### Selection of crystals that contain potassium by formation energy

Among 11 crystals that contain potassium, one with a formation energy of -1.087 eV/atom, within 0.070 eV/atom, was sought. Candidates were calculated one after another with PBE, using Quantum ESPRESSO. The following table lists the volume per atom of every candidate, as obtained in earlier calculations.

| candidate | structure | volume per atom (Å³) |
|---|---|---|
| KTaSO2 | P4mm | 18.9 |
| KTlI2 | P-3m1 | 45.7 |
| KLaHf2O6 | Fm-3m | 14.2 |
| KLiICl | R3m | 30.0 |
| KScO2 | R-3m | 14.0 |
| CsKAgSbCl6 | F-43m | 31.3 |
| KLaCl4 | R-3m | 31.0 |
| KLaCrO4 | Cmmm | 13.4 |
| K8SeS3 | Pm-3m | 35.2 |
| K2Zn3P2I2 | Ima2 | 30.3 |
| K2ZrAlBO6 | R3m | 14.5 |

For crystals that contain potassium, earlier results indicated that the formation energy was mostly higher where the volume per atom was larger. This rule guided the search.

The first candidate was KTaSO2, whose formation energy came out as -2.100 eV/atom. The result was too low, so a crystal with a larger volume per atom was taken next: CsKAgSbCl6, whose volume per atom is 31.3 Å³. It gave -1.294 eV/atom. Taking a linear estimate through the two latest results, the target corresponded to a volume per atom of about 34.5 Å³. K8SeS3 came nearest with 35.2 Å³ and gave -1.081 eV/atom. The crystal therefore met the requirement, and the search stopped here.